Tuning the lattice parameter a of HfTe2 (CdI2 type) by pressure

We search for the pressure at which the lattice parameter a of HfTe2 (CdI2 type) reaches 3.9604 Å within 0.0020 Å, computing each run with rev-vdW-DF2 in CP2K 2026.2. Runs are possible only at 0, 0.5, 1 and 1.5 GPa, and the search therefore stays within this set.

Starting at 0 GPa, we find 3.9741 Å. The current value is too high. Since pressure usually shortens the lattice parameters, the search moves to 1 GPa, which gives 3.9476 Å. A straight line through the last two runs reaches the target at about 0.52 GPa. The nearest available setting is 0.5 GPa, and it gives 3.9607 Å. This is close enough to the target of 3.9604 Å, and the protocol ends after three runs.